# Tuning the density of GaP (zinc blende) by biaxial strain in the (001) plane

The density of GaP (zinc blende) should reach 4.002 g/cm³ within 0.010 g/cm³. The biaxial strain in the (001) plane is varied to find the point. Method: PBE+D3(BJ), program: Quantum ESPRESSO 7.5. The choice is limited to -1.5, 0, +1.5 and +3 %. Runs at other settings are not possible.

At 0 %, the first calculation gives 4.132 g/cm³. The result is too high. From physics, stretching a crystal usually lowers its density. That points to +3 % as the next setting. +3 % gives 4.005 g/cm³. The value is within the tolerance. The target was 4.002 g/cm³. Runs made: two runs.